Task: among 10 films that contain nitrogen, find one with a minimum direct gap of 0.886 eV ± 0.070 eV. Candidates are calculated one by one with r2SCAN in the unnamed code.

The table below lists the mean nearest-neighbour distance for each candidate, as obtained in earlier calculations.

```
candidate,crystal structure,film,mean nearest-neighbour distance (Å)
BN(110),zinc blende,7.6 Å,1.510
ScAlIn2N4(010),Cm,6.8 Å,1.954
Sc3GaN4(100),I4/mmm,6.7 Å,2.157
YAlInN3(11-20),P3m1,8.1 Å,2.038
Ba3ZnN2O(110),P4/mmm,11.5 Å,2.259
Ba2ZnAsN(010),P2_1/m,4.1 Å,2.182
In2PN(11-20),P3m1,7.8 Å,2.207
GaAlN2(11-20),R3m,7.8 Å,1.854
Al4PN3(11-20),P3m1,4.9 Å,1.888
ZnMoN2(11-20),P6_3/mmc,5.8 Å,1.912
```

Previous results show that, for films that contain nitrogen, the mean nearest-neighbour distances and minimum direct gaps mostly move in opposite directions: a larger mean nearest-neighbour distance goes with a smaller minimum direct gap. The choice was made accordingly. BN(110) is calculated first: 3.717 eV. Since the result is too high, Sc3GaN4(100) follows, its mean nearest-neighbour distance being larger at 2.157 Å. It gives 1.385 eV. The value exceeds the target. A larger mean nearest-neighbour distance is chosen, that of Ba3ZnN2O(110) (2.259 Å), giving 0.688 eV. Linear estimate: mean nearest-neighbour distance about 2.230 Å. The closest remaining candidate is In2PN(11-20), at 2.207 Å. Result: 0.859 eV. This result meets the target of 0.886 eV, so the crystal sought has been found, after four runs.